**On the biaxial strain in the (100) plane required for a specified refractive index in TaNbV2O10 (Pm)**

This section seeks the biaxial strain in the (100) plane for which TaNbV2O10 (Pm) attains a refractive index of 2.419, allowing a deviation of 0.005. The refractive index is calculated with PBEsol using the unnamed plane-wave code. Runs were possible at -2.4, -1.2, 0, +1.2 and +2.4 % only, and the discussion below is confined to these settings.

Beginning at +1.2 %, the first run returns 2.403. Because the value is too low and one run does not show which way to move, a second setting, -1.2 %, is tried. The result there is 2.348. From the last two runs, a linear estimate gives about +1.9 %. Of the available settings, +2.4 % lies closest, and it yields 2.417. As this value is within the tolerance of the target, the search is concluded, having required three runs in total.

All calculations discussed in this section are summarised below in chronological order.

<table>
<tr><th>strain (%)</th><th>long-wavelength refractive index</th></tr>
<tr><td>1.2</td><td>2.403</td></tr>
<tr><td>-1.2</td><td>2.348</td></tr>
<tr><td>2.4</td><td>2.417</td></tr>
</table>